I wanted one of 8 crystals that contain cadmium with a band gap of 5.523 eV, within 0.030 eV. The candidates were calculated one by one with TASK in GPAW. Before these calculations, the structures had been relaxed with LDA, which is another method.

The table lists the mean atomic mass of each candidate, which was known beforehand:

```
candidate     structure  mean atomic mass (u)
Cd6SeS5            P3m1                 76.14
Y2CdSe4          spinel                 86.59
Cd2TeS            P-4m2                 96.12
CdS         zinc blende                 72.23
CdTe        zinc blende                120.00
CdF2           fluorite                 50.14
ZnCdTe2             R3m                108.25
Cd6Te3SeS2           Cm                100.03
```

What helps here is that, in earlier results for crystals that contain cadmium, a higher mean atomic mass has mostly come with a smaller band gap. So the mean atomic mass can guide which one to check. Starting with Cd6SeS5, the calculated band gap is 2.320 eV. Since the result is below the target, I picked a crystal with a lower mean atomic mass, CdF2 with 50.14 u, and got 5.519 eV. It's within the tolerance, so this is the one. Total: two runs.